## Picking one of the crystals of three elements by its bulk modulus

Among 13 crystals of three elements, I looked for one with a bulk modulus of 227.9 GPa to within 7.0 GPa. The calculations were done with GFN1-xTB in tblite, one candidate at a time. Earlier calculations give the volume per atom for every candidate, as follows:

| candidate | structure | volume per atom (Å³) |
|---|---|---|
| Si5GeSn2 | P3m1 | 24.729 |
| Al2GaP3 | Imm2 | 21.749 |
| FeB3N4 | P-6m2 | 10.160 |
| Ga6SbAs5 | P3m1 | 24.912 |
| MgAg6Cl8 | Fm-3m | 22.173 |
| Al3GaP4 | Pm | 21.676 |
| TiVC2 | Imma | 9.058 |
| Si3PbC4 | P-43m | 12.422 |
| Al6As5P | Pm | 21.587 |
| B4SbP3 | P-43m | 13.063 |
| HfTi7N8 | P2/m | 9.246 |
| AgW3S3 | P6_3/m | 16.946 |
| Si6SnC | R3m | 19.766 |

What helps here is that, for crystals of three elements, earlier results show a larger volume per atom mostly going with a lower bulk modulus. I picked candidates on that basis.

The first calculation, for Ga6SbAs5, gave 56.2 GPa. That is too low, so the next candidate has a smaller volume per atom: HfTi7N8, with 9.246 Å³. It gave 226.3 GPa. That matches the target of 227.9 GPa within the tolerance, so this is the crystal I was looking for. It took two runs to find it.